We want to know at which pressure the band gap of WMoTe3Se (P3m1) reaches 0.31 eV, within 0.01 eV. We answer this with LDA calculations in Quantum ESPRESSO. Runs are available at 0, 1, 2 and 3 GPa and at no other settings.

At 0 GPa, the starting point, the calculation yields 0.45 eV.

With the first run at a limit of the range and its value too high, the remaining choices all lie on one side. The run at 1 GPa yields 0.37 eV.

Drawing a straight line through the last two points puts the target near 1.7 GPa. We run the closest available setting, 2 GPa, and obtain 0.31 eV.

That is within the tolerance, and the search stops here, after three runs in total.